## Screening of crystals of four elements for a given band gap

Which of 8 crystals of four elements has a band gap of 1.3 eV, within 0.2 eV? Band gap is calculated for one candidate at a time with HSE06 in VASP 6.6.1. Crystal structures were relaxed with LDA before these calculations.

Each candidate is listed with its known mean atomic mass.

```
candidate           mean atomic mass (u)
Ga3In2AuSb6 (P3m1)                   114
Al3Ga3Sb5As (Cm)                      81
GaInBiAs (P3m1)                      117
Cs2NaFeF6 (Fm-3m)                     46
LaYTa2O8 (P2)                         60
LaAl2BiO6 (R32)                       50
Ga3SbAsP (Imm2)                       73
Sr2HfTiO6 (I4/m)                      50
```

The choice of the next candidate follows a trend seen in earlier results for crystals of four elements: a higher mean atomic mass mostly comes with a smaller band gap.

1. For Cs2NaFeF6, the first candidate, the calculation gives 5.2 eV.
2. Above target. A candidate with a higher mean atomic mass is taken: Ga3SbAsP, mean atomic mass = 73 u, giving 1.3 eV.

This crystal fits the search, which ends after two runs.